### Adjusting the biaxial strain in the (0001) plane to set the mean nearest-neighbour distance of LiNbO2 (P6_3/mmc)

The search concerned LiNbO2 (P6_3/mmc): at which biaxial strain in the (0001) plane would its mean nearest-neighbour distance be 2.157 Å, within 0.001 Å? It was carried out with MACE-MPA-0 in MACE. Calculations could be performed at -1, -0.5, 0, +0.5 and +1 %, and at these settings alone.

At 0 %, the first calculation yielded 2.168 Å. Because stretching a crystal usually moves its atoms apart, and the value up to this point was too high, -1 % was taken as the next setting. It yielded 2.157 Å. This result met the target of 2.157 Å within the tolerance, which ended the search after two runs.